Calculations with PET-OMat-S in UPET locate the strain along [100] under uniaxial stress that brings the transverse strain of Zr2Ru3MoSi3 (Amm2) to −0.69 %, within 0.07 %. The computed data cover only the settings -2, -1, +1 and +2 %.

The first run, at +1 %, gives −0.35 %. With the current value too high, the search moves to +2 %, because a crystal that is stretched in one direction usually shrinks across it. This setting gives −0.70 %. As this lies within the tolerance, no further runs are needed. The search took two runs.